SrCaCd4Sb4 (P-3m1): the biaxial strain in the (0001) plane that gives a mean nearest-neighbour distance of 2.9537 Å within 0.0020 Å is sought. Each run uses PBEsol in VASP. We can compute at -1, -0.5, 0, +0.5 and +1 %, and at no setting in between.

The first calculation, at -0.5 %, returns 2.9380 Å.

As stretching a crystal usually moves its atoms apart, a value that is too low calls for a step toward 0 %. That run gives 2.9459 Å.

Drawing a line through the last two results gives about +0.49 %. At +0.5 % the result is 2.9539 Å.

This result is close enough to 2.9537 Å, and the search ends.